This brief searches 13 crystals of space group Pm for one whose minimum direct gap is 0.467 eV, to within 0.100 eV. Each candidate is calculated in turn with r2SCAN, using GPAW 26.7.0. For each candidate, the formation energy is already available from earlier calculations.

| candidate | formation energy (eV/atom) |
|---|---|
| Al2Ga2Sb3As | -0.3158 |
| HfZnAl2N4 | -1.2695 |
| ZnAl2SnN4 | -0.7761 |
| TaNbV2O10 | -2.6187 |
| Sc3InO6 | -3.2048 |
| Zr3SiGe2N8 | -0.9653 |
| AlIn7N8 | -0.2452 |
| Al3GaSb2As2 | -0.3886 |
| AlGaIn4Sb6 | -0.2450 |
| ZrHf2SiO8 | -3.3886 |
| Mg3Zn5Te8 | -0.7409 |
| AlIn5SbAs5 | -0.3928 |
| Sc3Ge2BiTe8 | -0.5544 |

The choice here is guided by earlier results for crystals of space group Pm: a higher formation energy mostly comes with a smaller minimum direct gap.

Calculating ZrHf2SiO8 first gives a minimum direct gap of 3.350 eV.

Since the value is too high, we turn to Mg3Zn5Te8, with a higher formation energy of -0.7409 eV/atom. The result is 2.081 eV.

The result lies above the target. The next candidate therefore has a higher formation energy: AlGaIn4Sb6, at -0.2450 eV/atom, which gives 0.206 eV.

A linear estimate from the last two results places the target near a formation energy of -0.3140 eV/atom. The closest remaining candidate is Al2Ga2Sb3As (-0.3158 eV/atom), which yields 0.563 eV.

That matches the target of 0.467 eV, so this is the crystal that was sought.